The question is which of 11 films that contain calcium has an ionisation energy of 2.5 eV, within 0.2 eV. The ionisation energy is calculated for one candidate at a time, with PBEsol in Quantum ESPRESSO 7.5. The following table lists the band gap of the candidates. Each value is taken from earlier calculations.

| candidate | crystal structure | film | band gap (eV) |
|---|---|---|---|
| CaPbS2(11-20) | R-3m | 6.1 Å | 0.34 |
| Ca3AsN(001) | Pnma | 10.0 Å | 0.46 |
| KCaCO3F(11-20) | P-6m2 | 5.1 Å | 4.07 |
| Ca2ClF3(010) | – | 7 Å, Cl at the surface | 6.01 |
| CaZnF4(010) | Cmmm | 10.6 Å | 4.32 |
| SrCaSi(001) | Pnma | 18.0 Å | 0.31 |
| CaMgS2(11-20) | R-3m | 3.8 Å | 2.65 |
| CaCl2(001) | Pnnm | 10.3 Å | 5.06 |
| CaO(001) | rock salt | 14.3 Å | 3.08 |
| SrCaPBr(110) | P4/mmm | 12.3 Å | 0.44 |
| Ba2CaF6(11-20) | P-3m1 | 8.5 Å | 5.72 |

Earlier results for films that contain calcium help here. In them, band gap and ionisation energy mostly increase together. The choice of candidate follows from this.

CaPbS2(11-20) is the first candidate. It gives an ionisation energy of 3.9 eV.

Since the result is too high, the next candidate has a smaller band gap. It is SrCaSi(001), whose band gap is 0.31 eV. The calculation gives 2.5 eV.

The value meets the target of 2.5 eV. The search ends with this crystal.